At which biaxial strain in the (10-10) plane does the volume per atom of YGa2InO6 (R3) reach 12.095 Å³, within 0.020 Å³? Calculations with PBE in CP2K are used to answer this question. Calculations are available only at the following settings: 0, +1, +2 and +3 %.

At +2 %, the starting point, the calculation returns 12.372 Å³. It is well established that stretching a crystal usually gives it more volume. As the current result was too high, the setting +1 % was the sensible next choice, and it returned 12.235 Å³. A linear estimate from the two most recent results points to roughly 0.0 %. The closest setting that can be used is 0 %, and it yields 12.097 Å³. That is close enough to the target of 12.095 Å³, so the search stops after three runs.